Search among crystals of space group C2/c for a set density

We search 11 crystals of space group C2/c for a density of 9.22 g/cm³, allowing 0.20 g/cm³. The density of each candidate is computed separately with MACE-MPA-0 in MACE. The following table gives the known mean atomic mass for all candidates.

```
candidate  mean atomic mass (u)
NiP2                         40
SrCa2Te3                     92
PtAs2                       115
Ru2O3                        50
CsGaS2                       67
NaTiSi2O6                    22
K2CO3                        23
Al2Ga                        41
PdP2                         56
PdAs2                        85
PtP2                         86
```

Among crystals of space group C2/c, a higher mean atomic mass has mostly gone with a higher density in earlier results, and the search uses this as a guide. The first result, for PdAs2, is 6.95 g/cm³. The result falls short of the target. We move to a higher mean atomic mass and take PtAs2 (115 u), which yields 9.29 g/cm³. This is within the tolerance, so this crystal is the one sought.